Search over biaxial strain in the (0001) plane for a prescribed density of ScAlN2 (P3m1)

At which biaxial strain in the (0001) plane does the density of ScAlN2 (P3m1) come to 3.468 g/cm³ within 0.007 g/cm³? This was determined from a series of PBEsol calculations performed with Quantum ESPRESSO. Runs are available at -4.5, -3, -1.5 and 0 % and at no other settings.

We began at 0 %, which yields 3.392 g/cm³. Given that stretching a crystal usually lowers its density, and that the value found so far is too low, the search continues at -3 %. The result there is 3.473 g/cm³. As this falls within the tolerance, the search stops, having taken two runs in total.